We look for the biaxial strain in its plane that gives BiTeI (single layer) a band gap of 1.578 eV, to within 0.008 eV. Each run is a PBEsol+D3 calculation in GPAW 26.7.0. Each run must use one of the listed settings. These are -0.75, 0, +0.75 and +1.5 %.

The first run, at 0 %, gives 1.529 eV. That is too low. One run does not show which way to go. So a second run follows at +0.75 %. It gives 1.478 eV. A straight line through the last two runs reaches the target near −0.72 %. The closest available setting is −0.75 %. It gives 1.581 eV. That is close enough to 1.578 eV. The search stops after three runs.